Which share of In replaced by Al gives In4Sb3N (P-43m) the mean nearest-neighbour distance we want

This search looks for the share of In replaced by Al that gives In4Sb3N (P-43m) a mean nearest-neighbour distance of 2.4868 Å, within 0.0100 Å. All runs use MACE-MPA-0 in MACE 0.3.16. Only a fixed set of settings is available for runs, namely 0, 25, 75 and 100 %.

The first result, at 75 %, is 2.2712 Å. That is too low, and from one run we cannot tell which way to go, so the second run is at 0 %. It gives 2.4883 Å. With that, the result is inside the tolerance and no further runs are needed. Interpolating between the runs, we would expect exactly 2.4868 Å at about 0.5 %.